Identifying a crystal with a specified minimum direct gap among crystals that contain lutetium

Calculations with HSE06 in VASP 6.6.1 were used to find which of 11 crystals that contain lutetium has a minimum direct gap of 2.053 eV, within 0.200 eV. We calculated one candidate at a time. The geometries come from an earlier relaxation with r2SCAN. The following table lists the mean atomic mass, which is known for every candidate.

| candidate | mean atomic mass (u) |
|---|---|
| LuScSi2O7 (C2) | 35 |
| LaLuO3 (P3m1) | 72 |
| LuYSc2O6 (R32) | 45 |
| Lu2H2C (I-4m2) | 73 |
| K2LiLuCl6 (R-3m) | 47 |
| Rb2LiLuCl6 (R-3m) | 57 |
| Lu2BeP2S (P-6m2) | 75 |
| Na3LuF6 (P2_1/c) | 36 |
| LuScAs2O8 (I-4m2) | 41 |
| LaLuY2O6 (Pm) | 59 |
| Lu3Y3Ta2O14 (C2) | 63 |

Earlier results for crystals that contain lutetium show that those with a higher mean atomic mass mostly have a smaller minimum direct gap. This trend guides the choice of candidates.

The first candidate was Lu3Y3Ta2O14, with a minimum direct gap of 5.251 eV. With the result above the target, we turned to Lu2BeP2S, whose mean atomic mass of 75 u is higher. It yielded 2.195 eV. It is therefore the crystal that was looked for. The search required two runs.